Search among crystals that contain gallium for a specified formation energy

Which of 11 crystals that contain gallium has a formation energy of −0.29 eV/atom, within 0.03 eV/atom? To answer this, candidates are calculated one after another using r2SCAN in VASP.

The mean nearest-neighbour distance of each candidate is known from earlier calculations and is listed below.

| candidate | mean nearest-neighbour distance (Å) |
|---|---|
| Ga2InAs3 (Pm) | 2.4826 |
| YAlGa2N4 (I-4m2) | 2.0313 |
| AlGa4P5 (R3m) | 2.3602 |
| AlGa3SbAs3 (Cm) | 2.4748 |
| Al5GaSb2As4 (Pmm2) | 2.4906 |
| AlGaInBiSb4 (Ama2) | 2.7575 |
| AlGa3Sb4 (Cm) | 2.6577 |
| GaAlSb2 (P-4m2) | 2.6659 |
| Ga7Ge5 (Cm) | 2.6373 |
| Ga2Pb (CdI2 type) | 2.8260 |
| GaBAs2 (R3m) | 2.1791 |

In earlier work on crystals that contain gallium, those with a larger mean nearest-neighbour distance were mostly found to have a higher formation energy. Candidates are picked with this in mind.

Starting with Ga7Ge5 gives a formation energy of 0.21 eV/atom. Since the result is above the target, GaBAs2 is chosen next for its smaller mean nearest-neighbour distance of 2.1791 Å. Its result is −0.06 eV/atom. The result lies above the target. The next choice, YAlGa2N4, has a smaller mean nearest-neighbour distance of 2.0313 Å and gives −0.76 eV/atom. The search ends without a match. Judging by the results so far and the rule used to guide the search, the sought crystal should have a mean nearest-neighbour distance between 2.0313 Å and 2.1791 Å, yet none of the untried candidates falls within that range. The closest result was that of GaBAs2, at −0.06 eV/atom.